Among 13 crystals that contain aluminium, we look for one with a volume per atom of 12.6 Å³, within 0.7 Å³. Each candidate is calculated in turn with MACE-MPA-0+D3(BJ) in MACE 0.3.16. For every candidate, the mean atomic mass is known in advance:

```json
[
  {"candidate": "Al5Ga2As7 (C2)", "mean atomic mass (u)": 57.06},
  {"candidate": "Al3AsP2 (P3m1)", "mean atomic mass (u)": 36.30},
  {"candidate": "La2ScAl3O9 (Cmmm)", "mean atomic mass (u)": 36.51},
  {"candidate": "ScAl3N4 (Pm-3m)", "mean atomic mass (u)": 22.74},
  {"candidate": "Al3InN4 (Pm)", "mean atomic mass (u)": 31.47},
  {"candidate": "Al3Sb2As (P3m1)", "mean atomic mass (u)": 66.56},
  {"candidate": "CaHfAl2O6 (R32)", "mean atomic mass (u)": 36.85},
  {"candidate": "Al2O3 (Ia-3)", "mean atomic mass (u)": 20.39},
  {"candidate": "YAl3N4 (I4/mmm)", "mean atomic mass (u)": 28.23},
  {"candidate": "ScAl2GaO6 (R3)", "mean atomic mass (u)": 26.46},
  {"candidate": "Al2GaAs2P (Cm)", "mean atomic mass (u)": 50.75},
  {"candidate": "LaAlSi2O7 (C2)", "mean atomic mass (u)": 30.37},
  {"candidate": "Al2Ga2Sb3P (Pm)", "mean atomic mass (u)": 73.71}
]
```

The choice of candidate follows a pattern seen earlier for crystals that contain aluminium. Where the mean atomic mass is higher, the volume per atom is mostly larger as well.

For Al3AsP2, calculated first, the result is 20.9 Å³. This is too high, so a crystal with a lower mean atomic mass is next: Al2O3, with 20.39 u. It gives 8.8 Å³. Based on a straight line through the last two values, the target lies at a mean atomic mass of approximately 25.39 u. The closest candidate not yet calculated is ScAl2GaO6, at 26.46 u, and its result is 9.6 Å³. The last value is too low. A higher mean atomic mass points to Al3InN4, at 31.47 u, which gives 11.6 Å³. No crystal meeting the condition was found in four runs. Taken together with the guiding rule, the results narrow the wanted mean atomic mass to the interval between 31.47 u and 36.30 u. The untried candidates all lie outside it, so the search ends. The closest value obtained was 11.6 Å³, for Al3InN4.